To identify which of 11 crystals that contain tungsten reaches a density of states near the Fermi level of 0.52 states/eV per atom, within 0.04 states/eV per atom, the candidates are calculated in turn with SCAN in VASP. Prior to these calculations, the structures had been relaxed with PBEsol.

The mean atomic mass of each candidate is already known and is listed below.

```
candidate	structure	mean atomic mass (u)
CrWO6	P4/mmm	41.5
WSiGe	I4mm	94.9
WMoN2	Pmm2	77.0
AgW	R-3m	145.9
ZrWN2	P-6m2	75.8
Ba2ReWO6	Fm-3m	74.1
AgW	Cmmm	145.9
Hf2W	Fmmm	180.3
K2AgWI6	Fm-3m	113.1
WC	wurtzite	97.9
CrWSe6	P4/mmm	88.7
```

Among crystals that contain tungsten, a higher density of states near the Fermi level is mostly seen where the mean atomic mass is higher, according to earlier results. This guides the selection.

For ZrWN2, taken first, the density of states near the Fermi level is found to be 0.13 states/eV per atom. The result falls short of the target, and a candidate with a higher mean atomic mass is therefore chosen, namely K2AgWI6 (113.1 u). It yields 1.08 states/eV per atom. Linear estimation from the last two results gives a mean atomic mass of about 91.1 u. The nearest remaining candidate, CrWSe6 (88.7 u), is calculated and gives 0.58 states/eV per atom. With a straight line through the last two results, the target is placed at a mean atomic mass of about 85.8 u. Of the candidates left, WMoN2 is nearest, at 77.0 u, and the result is 0.50 states/eV per atom. This crystal is therefore the one sought, and the search is ended.